Among 9 crystals of three elements, we searched for one with an elastic constant C11 of 132.1 GPa to within 3.0 GPa. Each candidate was calculated in turn with MACE-MPA-0+D3(BJ) as implemented in MACE. The table below lists the volume per atom of each candidate, taken from earlier calculations.

| candidate | volume per atom (Å³) |
|---|---|
| GaAlAs2 (P-4m2) | 22.85 |
| MoTeSe (R3m) | 22.11 |
| Sn4TeS7 (P3m1) | 23.57 |
| Na4BrCl3 (I4/mmm) | 22.83 |
| Al5Sb2As3 (R3m) | 24.87 |
| ZrPtS4 (P3m1) | 20.58 |
| KBiS2 (R-3m) | 26.63 |
| Ga5BN6 (R3) | 10.23 |
| MgZnSe2 (P3m1) | 24.46 |

For crystals of three elements, earlier results indicate that the elastic constant C11 is mostly lower where the volume per atom is larger. The choice of candidates follows this trend. For the first candidate, Na4BrCl3, the elastic constant C11 came out as 52.8 GPa. To raise the result, the next candidate needed a smaller volume per atom. ZrPtS4, with 20.58 Å³, gave 152.4 GPa. A linear estimate from the last two results places the target near a volume per atom of 21.04 Å³. The closest remaining candidate is MoTeSe (22.11 Å³), which gave 133.2 GPa. It is therefore the crystal that was looked for. The search required three runs.